Choosing the biaxial strain in the (001) plane that gives Cd2Hg2I5Cl3 (Pmm2) a target mean nearest-neighbour distance

The aim is to find the biaxial strain in the (001) plane at which the mean nearest-neighbour distance of Cd2Hg2I5Cl3 (Pmm2) reaches 2.705 Å within 0.001 Å. Each run uses PBE+D3(BJ) in VASP 6.6.1. Only the settings 0, +1, +2 and +3 % are available for calculation.

Run 1 is at +2 % and gives 2.709 Å. The search has so far given a value that is too high. We used the fact that stretching a crystal usually moves its atoms apart to choose the next setting. That setting is 0 %. The result is 2.702 Å. From a straight line through the last two results, the target lies at about +0.9 %. The next run is at +1 % and gives 2.705 Å. At +1 %, the result of 2.705 Å meets the target. This required three runs.